The question was which biaxial strain in the (001) plane gave PtSnS4 (P2/m) a density of 6.254 g/cm³, within 0.010 g/cm³. It was answered with calculations using PBE+D3(BJ) in VASP. Only the settings -2.25, -1.5, -0.75 and 0 % were available for the runs.

A first calculation was made at 0 %. The result was 6.107 g/cm³. Because stretching a crystal usually lowers its density, a result that was too low indicated which side to search next. The workflow ran -0.75 % and obtained 6.179 g/cm³. From the last two runs, a linear estimate placed the target near -1.53 %. The nearest available setting, -1.5 %, gave 6.253 g/cm³. The result lay close enough to the target of 6.254 g/cm³, so the search stopped here.